A search was made for the biaxial strain in the (0001) plane at which the strain normal to the plane of LaAlO3 (R-3c) equals 0.526 % to within 0.100 %, using PBEsol as implemented in VASP 6.6.1. Only the settings -2, -1, +1 and +2 % can be examined, as the runs are restricted to these values.

The first calculation, at +2 %, gives −0.916 %. Because a crystal that is stretched in a plane usually gets thinner across it, a result that is too low points to the side of the range where −1 % lies, and the run at that setting gave 0.489 %. This is close enough to the target of 0.526 %, and the search ended after two runs.